Goal: find the share of Zn replaced by Cd at which the density of ZnCo2Si (P4/mmm) reaches 8.483 g/cm³, within 0.030 g/cm³. Calculated with r2SCAN in the unnamed code. The available settings are 0, 33.3, 66.7 and 100 %. Nothing in between can be run.

At 33.3 % the value is 8.285 g/cm³.

Value too low so far. Direction unknown, so tried 0 %. Got 8.116 g/cm³.

A line through the last two points hits the target near 72 %. Closest option is 66.7 %. Got 8.488 g/cm³.

Target met. 66.7 % gives 8.488 g/cm³. Total: three runs.